The target is a band gap of 1.703 eV for CdH2O2 (P-3m1), within 0.008 eV. The setting to vary is biaxial strain in the (0001) plane. Each run uses PBE+D3(BJ) in VASP 6.6.1. The settings at which a calculation may be performed are restricted to -1, 0, +1 and +2 %.

The search begins at +1 %. There the value is 1.608 eV. Too low so far. One point cannot show the trend. The next run is at +2 %, and it gives 1.553 eV. The last two runs give a straight line. That line hits the target at roughly -0.7 %. So the next run is at -1 %. It yields 1.704 eV. This result is within the tolerance. In total the search used three runs.